## Search among crystals of three elements for a target maximum zone-centre phonon frequency without LO shift

Task: find which of 13 crystals of three elements has a maximum zone-centre phonon frequency without LO shift of 394.53 cm⁻¹, within 20.00 cm⁻¹. The maximum zone-centre phonon frequency without LO shift is calculated for one candidate at a time with PET-MAD-S 1.6 in UPET.

Table of volumes per atom for all candidates, taken from earlier calculations:

\begin{tabular}{lrr}
\hline
candidate & structure & volume per atom (Å³) \\
\hline
Ru2SiGe & P2\_1 & 13.75 \\
Ge4SeS3 & Pmmm & 20.55 \\
Cu2AgSn & Heusler & 15.66 \\
Na4AsF & R-3m & 20.30 \\
ZnSnO3 & R-3 & 11.40 \\
ScCuTe2 & I-42d & 30.34 \\
Ba2PtGe3 & P6/mmm & 43.28 \\
Ta3NbC4 & Pmmm & 11.14 \\
Ag2PtF6 & P-3m1 & 12.84 \\
ZnCd2Te3 & Imm2 & 32.80 \\
Hf3SiSe8 & C2/m & 24.07 \\
Zn2AsI & P3m1 & 27.59 \\
Ba6MgSc & P-6m2 & 49.07 \\
\hline
\end{tabular}

Among crystals of three elements, a larger volume per atom has mostly gone with a lower maximum zone-centre phonon frequency without LO shift in earlier results, and the search uses this to choose the next candidate. Cu2AgSn is calculated first and gives 154.34 cm⁻¹. Below target. The next candidate, Ta3NbC4, has a smaller volume per atom of 11.14 Å³ and returns 609.41 cm⁻¹. A straight line through the two latest points meets the target near a volume per atom of 13.27 Å³, so Ag2PtF6 (12.84 Å³) is chosen. Result: 568.32 cm⁻¹. The value exceeds the target. Next is Ru2SiGe, which has a larger volume per atom (13.75 Å³). Result: 395.22 cm⁻¹. That matches the target of 394.53 cm⁻¹, so this crystal is the one sought. The search is complete after four runs.